## Finding the biaxial strain in the (0001) plane that gives Ti (hcp) a target volume per atom

This workflow looks for the biaxial strain in the (0001) plane that brings the volume per atom of Ti (hcp) to 17.27 Å³, with a tolerance of 0.04 Å³. The calculations use PET-MAD-S 1.6 in UPET 0.3.1. Runs are available only at the following settings: -1.6, -0.8, 0, +0.8 and +1.6 %.

The search starts at 0 %, where the result is 17.45 Å³.

So far the value is too high. It is known that stretching a crystal usually gives it more volume, and this points to -1.6 % as the next setting. The run there returns 17.06 Å³.

A straight line through the last two runs reaches the target at about -0.74 %. The nearest available setting is -0.8 %, which gives 17.25 Å³.

The search is complete after three runs, because this value is within the tolerance.